This part looks for a crystal among 13 crystals of the Cu3Au type whose transverse speed of sound is 3.136 km/s, with a tolerance of 0.100 km/s. Candidates are calculated one after the other with LDA, using SIESTA. Each candidate's mean atomic mass is known in advance and appears in the table below.

| candidate | mean atomic mass (u) |
|---|---|
| NiPd3 | 94.5 |
| GaAu3 | 165.2 |
| Fe3Sn | 71.6 |
| MgAu3 | 153.8 |
| PdIr3 | 170.8 |
| Ni3Sn | 73.7 |
| Ni3Pt | 92.8 |
| ScAl3 | 31.5 |
| ScIr3 | 155.4 |
| PdPt3 | 172.9 |
| VFe3 | 54.6 |
| ZnAu3 | 164.1 |
| PtW3 | 186.7 |

Earlier results for crystals of the Cu3Au type show that those with a higher mean atomic mass mostly have a lower value of the transverse speed of sound. This was used to guide the choice of candidates. The first candidate is Ni3Pt, and its transverse speed of sound comes out as 2.826 km/s. The value is too low. The next choice is therefore Ni3Sn, which has a lower mean atomic mass of 73.7 u, and its result is 3.089 km/s. This result is close enough to the target of 3.136 km/s, so the search ends with this crystal after two runs.